## How the strain along [001] under uniaxial stress controls the transverse strain of Pb2TeSe (P4mm)

For Pb2TeSe (P4mm), where does the transverse strain hit 0.040 %, to within 0.009 %, as we vary the strain along [001] under uniaxial stress? We find out with PBEsol in VASP 6.6.1. Keep in mind, though, that runs are possible at -1, -0.5, +0.5 and +1 % and nowhere in between.

The first run is at -1 %, and it comes out at 0.089 %. What we have so far is too high. Physics helps here: a crystal that is stretched in one direction usually shrinks across it. Following that, the next setting is +0.5 %, and it gives -0.047 %. From the last two runs, a straight line suggests about -0.46 %. So -0.5 % is next, being the nearest we have, and it comes out at 0.046 %. This lands close enough to 0.040 %, so we are done after three runs.